The problem is to find the pressure at which the density of Hf2Nb3N5 (R-3m) reaches 10.9 g/cm³, within 0.1 g/cm³. Calculations with PET-MAD-S 1.6 in UPET are used to answer it. Only the settings 0, 5, 10 and 20 GPa may be used for runs. Intermediate values are not accessible.

We begin at 0 GPa, which yields 10.5 g/cm³. Because pressure raises the density, a result that is too low tells us on which side of the current setting to look. The next run uses 10 GPa and yields 10.9 g/cm³. The result is within the tolerance, so the target of 10.9 g/cm³ is met and no further runs are needed.